# Adjusting the lattice parameter a of YZrHf2 (Pmm2) by varying the share of Hf replaced by W

To determine the share of Hf replaced by W at which YZrHf2 (Pmm2) attains a lattice parameter a of 3.283 Å, within 0.008 Å, a series of r2SCAN calculations was carried out in the unnamed code. Only the settings 0, 6.25, 12.5 and 25 % can be examined, as the runs are restricted to these values.

At 0 %, the initial run yields 3.298 Å. With the first run placed at one end of the range of settings and its result too high, the remaining candidates all lay on one side, and the following run, at 12.5 %, gave 3.244 Å. A linear estimate based on the two most recent runs places the target near 3.5 %, so the next calculation is made at 6.25 %, the closest available setting. It yields 3.278 Å. This lies within the tolerance, and the search ended there.